## Tuning the electron affinity of Hg2TeSe (P3m1) by thickness of a film with (11-20) faces

We ask at which thickness of a film with (11-20) faces the electron affinity of Hg2TeSe (P3m1) reaches 4.2 eV, within 0.1 eV, and answer with HSE06 calculations in the unnamed code. The crystal structures stem from an earlier PBEsol relaxation. Runs are available at 4.5, 6.7, 8.9 and 11.2 Å and at no other setting.

A first calculation at 4.5 Å gives 3.5 eV. Because the first run sits at an extreme setting and falls short of the target, every remaining candidate lies on one side of it. The next run uses 6.7 Å and yields 4.0 eV. The value moves toward the target without reaching it, so the next run goes further, to 8.9 Å, and yields 4.2 eV. This falls inside the tolerance, and no further run is needed.